**Finding the biaxial strain in the (0001) plane that gives Al2CuAg (P-6m2) a chosen density**

This example asks at which biaxial strain in the (0001) plane the density of Al2CuAg (P-6m2) equals 6.451 g/cm³, to within 0.009 g/cm³. We answer it by calculations in VASP 6.6.1 with PBEsol. Calculations are available only at the following settings: -1.5, -1, -0.5 and 0 %.

At 0 %, the first calculation gives 6.340 g/cm³. The value so far is too low. Since stretching a crystal usually lowers its density, the next setting should lie on the side this indicates, so we try -1 %. It gives 6.431 g/cm³. The last step went the right way but not far enough, so the next run is at -1.5 %, further on. It gives 6.477 g/cm³. The target of 6.451 g/cm³ lies between the results for -1.5 % and -1 %, which are neighbouring settings, but neither result is within the tolerance. The closer of the two is -1 %, at 6.431 g/cm³. A straight line between the two results reaches the target at about -1.22 %.